Looking through crystals of space group P3m1 for the right minimum direct gap

To find which of 13 crystals of space group P3m1 reaches a minimum direct gap of 1.7 eV (within 0.1 eV), I calculated candidates one after the other using PBE in GPAW. The table below collects the formation energy of the candidates from earlier calculations.

```
candidate,formation energy (eV/atom)
Cu2BrCl,-0.3597
Cd3Te2Se,-0.5039
MgCd5Se3S3,-0.7496
Al2InBN4,-0.5541
Mg4SiGeO8,-2.4819
Zn2CdTe2Se,-0.4945
Al2SbAs,-0.2873
ZrTiGeO6,-2.3336
Ba3SiSe,-0.7647
Zn5CdSeS5,-0.7577
MgZn2Ge3O6,-1.2377
MgZn3Se2S2,-0.8766
ZnCd3Se4,-0.6297
```

To choose, I relied on what earlier results show for crystals of space group P3m1: where the formation energy is higher, the minimum direct gap is mostly smaller.

Cd3Te2Se came first and gave 0.2 eV. With the result too low, MgZn2Ge3O6 came next because of its lower formation energy (-1.2377 eV/atom). It gave 0.5 eV. Too low, so I picked ZrTiGeO6, whose formation energy of -2.3336 eV/atom is lower. Its result was 1.7 eV. Since this is within the tolerance, this crystal is the answer, found after three runs.